The question addressed here is which strain along [11-20] under uniaxial stress gives GaInSb2 (P3m1) a volume per atom of 31.35 Å³, to within 0.03 Å³. Runs are carried out with PBEsol in GPAW. Runs may be carried out at -3.6, -2.4, -1.2 and 0 %, and at no other settings.

The first run, at −3.6 %, gives 30.79 Å³. The value so far is too low. Since stretching a crystal usually gives it more volume, the next setting lies on the side this indicates, and −2.4 % gives 30.99 Å³.

The last two points, joined by a straight line, meet the target at around −0.2 %. Taking the nearest available setting, 0 %, the result is 31.37 Å³. This falls within tolerance, so the search is complete after three runs.